**Value of biaxial strain in the (100) plane giving a required density for Cd3PbSe4 (Cm)**

Which biaxial strain in the (100) plane gives Cd3PbSe4 (Cm) a density of 6.411 g/cm³, within 0.020 g/cm³? This is determined with LDA in VASP. The settings open to calculation are -2.4, -1.2, 0, +1.2 and +2.4 %, and no others.

A first run at 0 % yields 6.515 g/cm³. The value so far is too high. Since stretching a crystal usually lowers its density, the next run uses +1.2 %, which gives 6.425 g/cm³. This is within the tolerance. The search is complete after two runs.